This entry determines, by PBE calculations in GPAW, the strain along [0001] under uniaxial stress at which SrScCu10 (P6/mmm) attains a transverse strain of 0.9 % within 0.1 %. Only the settings -3, -1.5, +1.5 and +3 % are open to calculation.

A first calculation at +3 % yields -0.9 %. So far the result is too low. It is known that a crystal that is stretched in one direction usually shrinks across it. This points me to -1.5 %, and that run gives 0.5 %.

Drawing a straight line through the two latest results, I expect the target at roughly -2.8 %. The nearest setting I can use is -3 %. It gives 1.0 %. The result falls inside the tolerance, and I stop the search at this point.

The table below gathers every run from this entry, in the order I carried them out.

\begin{tabular}{lr}
\hline
strain (\%) & transverse strain (\%) \\
\hline
3 & -0.9 \\
-1.5 & 0.5 \\
-3 & 1.0 \\
\hline
\end{tabular}